Aim: find the biaxial strain in the (010) plane at which the strain normal to the plane of TiWAs2 (Imm2) reaches 1.06 %, within 0.10 %. Calculations with optB88-vdW in CP2K 2026.2 answer this. The choice of setting is limited to -1, -0.5, +0.5 and +1 %.

Run 1 is at -0.5 %. It gives 0.49 %.

The value so far is too low. Since a crystal that is stretched in a plane usually gets thinner across it, the next setting is -1 %. It gives 1.00 %. This is within the tolerance. The search ends.